## Finding the pressure that gives ZnH6C2 (P2_1/c) a chosen minimum direct gap

We look for the pressure at which the minimum direct gap of ZnH6C2 (P2_1/c) reaches 5.61 eV within 0.01 eV, and answer this with HSE06+D3(BJ) calculations in the unnamed plane-wave code. For the structures, we rely on a prior relaxation with r2SCAN+D3(BJ). Only the settings 0, 0.5, 1 and 2 GPa are open to calculation.

At 2 GPa, the first run yields 5.50 eV. A first result below the target at the outermost setting leaves only one direction open. The search therefore turns to 0.5 GPa and finds 5.65 eV. From a linear estimate through the last two runs, the target lies at about 0.90 GPa. The closest setting we can use is 1 GPa, which gives 5.61 eV. This lies within the tolerance of the target, so the search ends.

The table below lists every run described above in the order in which it was made.

| pressure (GPa) | minimum direct gap (eV) |
|---|---|
| 2 | 5.50 |
| 0.5 | 5.65 |
| 1 | 5.61 |